Our candidates are 10 crystals with the zinc-blende structure. The goal is a band gap of 0.490 eV, within 0.050 eV. Each calculation uses r2SCAN+SOC in VASP and covers one crystal. Before these calculations, the structures had been relaxed with PBE.

For each candidate we already know the mean atomic mass. The table lists it.

| candidate | mean atomic mass (u) |
|---|---|
| AlSb | 74.37 |
| WC | 97.93 |
| HfN | 96.25 |
| TiC | 29.94 |
| ZrC | 51.62 |
| GaSb | 95.74 |
| NbN | 53.46 |
| SiC | 20.05 |
| InP | 72.90 |
| InSb | 118.29 |

Among crystals with the zinc-blende structure, a higher mean atomic mass mostly goes with a smaller band gap, according to earlier results. That helps us pick the next candidate. First candidate: NbN. Its band gap is 0.000 eV. That is too low. So next we pick a crystal with a lower mean atomic mass: TiC, at 29.94 u. It gives 0.675 eV. This is too high, so we go to a crystal with a higher mean atomic mass. That is ZrC, with 51.62 u. Its result is 0.625 eV. So far the results point to a window. The wanted crystal should have its mean atomic mass between 51.62 u and 53.46 u. That follows from the data and from the rule we searched by. But no untried candidate sits in that window, so the search closes empty. Closest so far: ZrC, with 0.625 eV.